Among 9 crystals that contain lanthanum, we look for one with an elastic constant C11 of 202.8 GPa, to within 4.0 GPa. Each candidate is calculated in turn with MACE-MPA-0, using MACE. The table below gives the formation energy of the candidates, as found in earlier calculations.

```
candidate     structure  formation energy (eV/atom)
LaLuCu2Te2O2       P4mm                       -1.90
La3ScN            Pm-3m                       -0.51
LaMg2SbO6           R-3                       -2.57
La2HfN2O2         P-6m2                       -2.34
LaCeTeO2           I4mm                       -3.03
LaAl2C           P6_222                       -0.02
BaLaZn2Ge2        P-6m2                       -0.60
LaCo2SiGe          I4mm                       -0.67
La2TiSnO6           R-3                       -2.95
```

In earlier results for crystals that contain lanthanum, the formation energy and the elastic constant C11 mostly move in opposite directions: a higher formation energy tends to come with a lower elastic constant C11. This informs which candidate we take. We start with BaLaZn2Ge2, which gives 101.2 GPa. We are below the target, so we move to a lower formation energy and take LaMg2SbO6 (-2.57 eV/atom). The result is 251.6 GPa. The straight line through the two most recent results meets the target at a formation energy near -1.93 eV/atom. So LaLuCu2Te2O2 is next, at -1.90 eV/atom, and it gives 134.6 GPa. A straight line through the last two results puts the target at a formation energy of about -2.29 eV/atom. Of the remaining candidates, La2HfN2O2 comes nearest (-2.34 eV/atom), and it gives 201.8 GPa. La2HfN2O2 meets the target with 201.8 GPa, after four runs.